Which of the crystals that contain aluminium reaches the wanted mean nearest-neighbour distance

Task: among 11 crystals that contain aluminium, find one whose mean nearest-neighbour distance is 2.0333 Å, within 0.0200 Å. The mean nearest-neighbour distance comes from PET-MAD-S 1.6 calculations in UPET, done one at a time. The mean atomic mass of every candidate is known beforehand:

| candidate | structure | mean atomic mass (u) |
|---|---|---|
| AlInS3 | R3c | 48 |
| AlIn4N5 | R3m | 56 |
| AlAgSe2 | I-42d | 73 |
| Sr2TaAlO6 | P4/mmm | 48 |
| Al2B3P5 | R3m | 24 |
| AlIn3Te4 | Cmcm | 110 |
| CsKAl2F8 | P-4m2 | 31 |
| Al2GaP3 | I-4m2 | 36 |
| AlCu | P-1 | 45 |
| AlIn2P3 | I-4m2 | 58 |
| Sc3AlIn2N6 | C2/m | 40 |

The search relies on a trend seen in earlier results for crystals that contain aluminium. Those with a higher mean atomic mass mostly have a larger mean nearest-neighbour distance.

The first candidate is AlCu. Its mean nearest-neighbour distance comes out as 2.4450 Å.

That is too high, so the next candidate has a lower mean atomic mass: Al2B3P5, with 24 u. It gives 2.0450 Å.

This crystal is the one that was looked for, and the search ends after two runs.